For Cd2TeS (P-4m2), we look for the biaxial strain in the (001) plane that gives a density of 5.523 g/cm³ within 0.007 g/cm³. The density is calculated with Stillinger-Weber, using LAMMPS. Runs can be done at -0.75, 0, +0.75 and +1.5 %, and at no other setting.

The first run, at 0 %, gives 5.479 g/cm³. At this point the result is too low. It is known that stretching a crystal usually lowers its density. Applying this, the next setting is −0.75 %, and the run gives 5.525 g/cm³. The result meets the target of 5.523 g/cm³ within the tolerance. The search stops here. An interpolation between the runs places exactly 5.523 g/cm³ at about −0.717 %.